To find out which volume per atom gives Ni (diamond) a pressure of 18 GPa, within 1 GPa, we carry out a series of r2SCAN calculations in VASP. Calculations are available only at the following settings: 13.869, 14.5, 15.76 and 17.021 Å³.

Starting at 15.76 Å³, the result is 0 GPa.

With the result too low, we can rely on a simple physical fact: a smaller volume means a higher pressure. The setting that this suggests next is 14.5 Å³, and it gives 11 GPa.

A linear estimate from the last two points puts the target near 13.70 Å³, so we run at 13.869 Å³, the closest setting, and obtain 18 GPa.

That is close enough to the target of 18 GPa, and the search stops.